## Step by step: reaching a chosen mean nearest-neighbour distance in GeO2 (rutile) by changing the strain along [001] under uniaxial stress

Our question is simple to state: what strain along [001] under uniaxial stress brings the mean nearest-neighbour distance of GeO2 (rutile) to 1.8673 Å, to within 0.0010 Å? Calculations with LDA in CP2K will tell us. Runs are available at -1.5, -0.75, 0, +0.75 and +1.5 % and at no other settings.

Our starting point is 0 %, which gives 1.8607 Å. Our current value is too low. Because stretching a crystal usually moves its atoms apart, the next run uses +0.75 %, and the result is 1.8676 Å. This is within the tolerance of the target, so the search ends here after two runs.